The aim was to find the biaxial strain in the (001) plane for which the volume per atom of GaN (zinc blende) equals 11.204 Å³ within 0.030 Å³. All runs used Stillinger-Weber in LAMMPS. Calculations are available only at the following settings: -2.4, -1.2, 0, +1.2 and +2.4 %.

The first setting, 0 %, gives a value of 11.483 Å³. Because stretching a crystal usually gives it more volume, a value that is too high indicates on which side the target lies. The next run was therefore made at -2.4 % and yielded 11.187 Å³. This agrees with the target of 11.204 Å³ within the tolerance, and the search ends after two runs. Interpolated between the runs, exactly 11.204 Å³ would be attained at roughly -2.26 %.